Which of 14 crystals that contain gallium has a band gap of 0.9 eV, within 0.2 eV? We calculate the band gap for one candidate at a time, with TASK in VASP. The crystal structures were relaxed beforehand with r2SCAN. For each candidate we already know the mean atomic mass:

```
candidate   structure  mean atomic mass (u)
Al3GaSb3P         R3m                  68.4
Al2GaAg3O6       C2/m                  45.3
Al3GaAsP3        Pmm2                  39.8
HfZnGa2N4       I-42m                  54.9
Al2GaSbAs2       P3m1                  65.9
MgGaInO4         Imma                  39.0
AlGaCu2O4        Imm2                  36.0
AlGa3As2P2        R3m                  56.0
TiGa5Cu2       I4/mmm                  65.4
GaSnBO4          Pnma                  37.6
Al5GaAs6         P3m1                  54.5
GaBSbAs          Pmm2                  69.3
GaInBiAs        P-4m2                 117.1
GaIn3S6            P1                  60.7
```

We choose the next candidate with a rule from earlier results. For crystals that contain gallium, the band gap is mostly smaller when the mean atomic mass is higher.

The first candidate is Al3GaAsP3. Its band gap comes out as 2.3 eV. Too high. We need a higher mean atomic mass, so we take GaIn3S6 (60.7 u). It gives 2.5 eV. Against the rule of thumb, GaIn3S6 takes us away from the target. The mean atomic mass is not the only factor. The search continues. Since we are above the target, we choose a crystal with a higher mean atomic mass. GaBSbAs, at 69.3 u, gives 0.0 eV. A linear estimate through the two most recent results gives a mean atomic mass of about 66.2 u. Of the candidates still available, Al2GaSbAs2 lies nearest at 65.9 u, and its result is 0.8 eV. So this is the crystal we were looking for.